## Which biaxial strain in the (001) plane yields the wanted density for Cs2TeCl6 (Fm-3m)

Runs with PBEsol in CP2K 2026.2 search for the biaxial strain in the (001) plane that brings the density of Cs2TeCl6 (Fm-3m) to 3.577 g/cm³, within 0.008 g/cm³. Runs are possible only at -2, -1, 0, +1 and +2 %.

At 0 %, the first result is 3.536 g/cm³.

The value so far is too low. Since stretching a crystal usually lowers its density, the next setting is -1 %. It gives 3.577 g/cm³.

This lies within the tolerance. Done in two runs.